Here the search is over 14 films with (11-20) faces for an ionisation energy of 5.90 eV, allowing 0.10 eV. The calculations are done one at a time with PBE in GPAW. For each candidate we already have the band gap from earlier calculations:

| candidate | crystal structure | film | band gap (eV) |
|---|---|---|---|
| Ba2AgAuBi2(11-20) | P-6m2 | 10.0 Å | 0.34 |
| MgZnO2(11-20) | R-3m | 6.1 Å | 1.04 |
| NaCaLaI6(11-20) | P312 | 4.0 Å | 2.30 |
| ZnSe(11-20) | – | 8 Å, Se at the surface | 2.08 |
| BaCd2TeC(11-20) | P3m1 | 4.4 Å | 0.69 |
| AlIn2SbAs2(11-20) | P3m1 | 6.6 Å | 0.51 |
| Ga2SbAs(11-20) | R3m | 4.2 Å | 1.21 |
| Ga2CS(11-20) | R3m | 3.5 Å | 1.54 |
| Al3InP4(11-20) | P3m1 | 7.9 Å | 1.89 |
| LaAgO2(11-20) | R-3m | 3.8 Å | 2.75 |
| MgZn2CdS4(11-20) | P3m1 | 6.0 Å | 2.48 |
| NaYS2(11-20) | R-3m | 6.0 Å | 1.69 |
| In2TeC(11-20) | R3m | 4.0 Å | 1.05 |
| AlAs(11-20) | wurtzite | 10.1 Å | 1.56 |

In films with (11-20) faces, the band gap and ionisation energy have tended to move together in earlier results: a larger band gap mostly means a higher ionisation energy. That guides the search. The first candidate is Ba2AgAuBi2(11-20), with an ionisation energy of 3.55 eV. This is too low. Going to a larger band gap leads to MgZn2CdS4(11-20), at 2.48 eV, which gives 6.12 eV. Fitting a straight line to the last two results suggests a band gap of about 2.30 eV. Among the remaining candidates, NaCaLaI6(11-20) (2.30 eV) is nearest, and it gives 6.04 eV. A straight line through the last two results puts the target at a band gap of about 1.99 eV. Of the remaining candidates, ZnSe(11-20) is closest, at 2.08 eV, and it gives 5.87 eV. So this is the one, and the search ends after four runs.